Calculations with PBEsol in VASP, made for one candidate at a time, are used to identify which of 13 crystals of two elements has a maximum zone-centre phonon frequency without LO shift of 239.4 cm⁻¹, within 5.0 cm⁻¹. Known from earlier calculations, the volume per atom of the candidates is as follows.

```
candidate	structure	volume per atom (Å³)
YTe	WC type	28.33
ZrOs2	P6_3/mmc	16.48
CuRu3	P4/mmm	12.97
SiC	Amm2	10.88
Co2Ir	CdI2 type	11.93
TiBr2	fluorite	23.08
TiCd	P4/nmm	18.19
Zr3In	I4/mmm	21.70
CoPt	Pmma	12.92
PbBr2	rutile	37.40
NbAu3	P4/mmm	16.95
InAg	C2/m	20.21
NiCu2	fluorite	13.07
```

For crystals of two elements, earlier results indicate that the maximum zone-centre phonon frequency without LO shift is mostly lower where the volume per atom is larger. This trend guides the choice.

1. The first candidate is CuRu3, with a calculated maximum zone-centre phonon frequency without LO shift of 246.2 cm⁻¹.
2. Since the result exceeds the target, the next candidate is NiCu2, with a larger volume per atom of 13.07 Å³. Its result is 270.2 cm⁻¹.
3. Contrary to the rule of thumb, NiCu2 gives a value further from the target, which shows that the volume per atom is not the only factor. Further candidates are calculated. A larger volume per atom is needed after this high result, and ZrOs2, at 16.48 Å³, is calculated next, giving 242.1 cm⁻¹.

With this value inside the tolerance, the search is complete after three runs.